**Target mean nearest-neighbour distance of ZrTi2CN2 (I4/mmm): search over biaxial strain in the (110) plane**

The mean nearest-neighbour distance of ZrTi2CN2 (I4/mmm) is to reach 2.0997 Å, within 0.0050 Å, by choice of the biaxial strain in the (110) plane. Runs use SevenNet-0 in SevenNet 0.13.0. No settings other than -4.5, -3, -1.5 and 0 % are available for runs.

The search starts at 0 %, with a result of 2.1334 Å. The value so far is too high. Since stretching a crystal usually moves its atoms apart, the next run uses -3 %, which gives 2.0712 Å.

The last two runs, joined by a straight line, put the target at about -1.6 %. The run at -1.5 %, nearest available, gives 2.1029 Å. That is close enough to the target, so the search stops here.